A search was made for the shear strain between [001] and [110] at which the mean nearest-neighbour distance of NiAg4PdSn2 (P-4m2) equals 2.735 Å to within 0.002 Å, using PBEsol as implemented in VASP 6.6.1. Only the settings 0, +1.5, +3 and +4.5 % can be examined, as the runs are restricted to these values.

The first calculation, at 0 %, gives 2.748 Å. With the first run placed at one end of the range of settings and its result too high, the remaining candidates all lay on one side, and the following run, at +1.5 %, gave 2.736 Å. That result falls within the tolerance, which brought the search to an end.